We look for a minimum direct gap of 2.8 eV, within 0.1 eV, among 10 crystals that contain tellurium. Each candidate gets its own HSE06@PBE calculation in GPAW. Structure relaxation was done separately, with PBEsol.

For guidance, here is the known mean atomic mass of each candidate:

| candidate | mean atomic mass (u) |
|---|---|
| Zn3Sn2Te4Se (Cm) | 102.3 |
| Zn2Be2Te3S (Cm) | 70.5 |
| LiTeH (Pmc2_1) | 45.2 |
| GeSn3Te4 (R3m) | 117.4 |
| Ge8Te4Se3S (C2/m) | 85.0 |
| Cs3AuTe (P6_3/mmc) | 144.7 |
| MgTe (zinc blende) | 76.0 |
| MgCd5Te6 (P3m1) | 112.7 |
| BaTeO3 (P2_1/m) | 62.6 |
| K2Te (antifluorite) | 68.6 |

Earlier results for crystals that contain tellurium show that a higher mean atomic mass mostly goes with a smaller minimum direct gap. This guides the choice among these candidates.

1. The first candidate is Ge8Te4Se3S. Its minimum direct gap comes out at 0.4 eV.
2. This is too low. The next candidate should have a lower mean atomic mass. LiTeH, at 45.2 u, gives 2.7 eV.

This crystal meets the target. No further candidates are needed.